The question is which of 11 crystals that contain arsenic has an estimated Vickers hardness within 0.06 GPa of 5.54 GPa. MACE-MPA-0 calculations in MACE 0.3.16 are done for one candidate at a time. From earlier calculations, the bulk modulus of each candidate is known. The values are given in the following table.

```
candidate	structure	bulk modulus (GPa)
GaAs	zinc blende	64.6
Al5SbAs4	R3m	74.5
Ga4Sb2AsP	Pm	55.8
In3AsPN	Pm	72.0
Al3In3AsP5	Pmm2	81.7
AlBSbAs	Pm	74.8
AlGaIn2AsP3	Cm	75.0
Al3SbAsP	Pmm2	73.8
GaB3SbAs3	Pmm2	99.9
Al2Ga5InAs8	Cm	65.5
Al2In6SbAs7	Amm2	54.1
```

The choice was guided by earlier results for crystals that contain arsenic, in which a higher bulk modulus mostly comes with a higher estimated Vickers hardness. GaB3SbAs3 is calculated first. Its estimated Vickers hardness is 7.10 GPa. The value is above the target, and Al3In3AsP5, with a lower bulk modulus of 81.7 GPa, is tried next. It gives 5.54 GPa. The search ends here, as this crystal fits the target. In total, two runs were made.